Among 10 crystals that contain phosphorus, we seek one with a minimum direct gap of 5.6 eV within 0.2 eV. The calculations use PBE0@PBE as implemented in GPAW, one candidate at a time. All structures had been relaxed with PBE before these calculations.

The following table gives the known mean atomic mass for all candidates.

| candidate | structure | mean atomic mass (u) |
|---|---|---|
| Al2GaAsP2 | P3m1 | 43 |
| GaInAsP | Pmn2_1 | 73 |
| AlGa2P3 | Cmc2_1 | 43 |
| Al2GaBP4 | P3m1 | 32 |
| NaLiNbPS6 | R3 | 35 |
| AlB2AsP2 | P3m1 | 31 |
| Al3GaAs3P | Cm | 51 |
| Al4SbAs2P | Pmm2 | 51 |
| Zn3P2 | Ia-3 | 52 |
| BaNa2MgPNO8 | P3 | 27 |

In earlier results for crystals that contain phosphorus, a higher mean atomic mass usually accompanies a smaller minimum direct gap. Candidates are chosen with this in mind.

Our first candidate, Al4SbAs2P, yields 2.1 eV.

The result undershoots. A lower mean atomic mass should help, so we take BaNa2MgPNO8 (27 u). It returns 7.4 eV.

We draw a straight line through the last two results. It places the target near a mean atomic mass of 35 u. The nearest remaining candidate, NaLiNbPS6 at 35 u, gives 2.6 eV.

A linear estimate from the last two results suggests a mean atomic mass near 30 u. The closest remaining candidate is AlB2AsP2, with 31 u. Its result is 3.1 eV.

The search ends without a match. The results so far and the search rule place the wanted crystal at a mean atomic mass between 27 u and 31 u. No untried candidate has a mean atomic mass in that range. The closest result was that of BaNa2MgPNO8, at 7.4 eV.